This search looks for the pressure at which Sr2HfTiO6 (P4/mmm) has a volume per atom of 12.93 Å³, within 0.02 Å³. Each run uses PET-OMat-S in UPET. Runs are available only at 0, 1.5, 3, 4.5 and 6 GPa.

At 0 GPa, the first run gives 13.27 Å³. So far the result is too high. Because pressure lowers the volume per atom, the search moved to 3 GPa. That run gave 13.04 Å³.

From a straight line through the last two runs, the target lies at about 4.4 GPa. At 4.5 GPa, the nearest setting, the result is 12.93 Å³. No further runs are needed. The tolerance is met.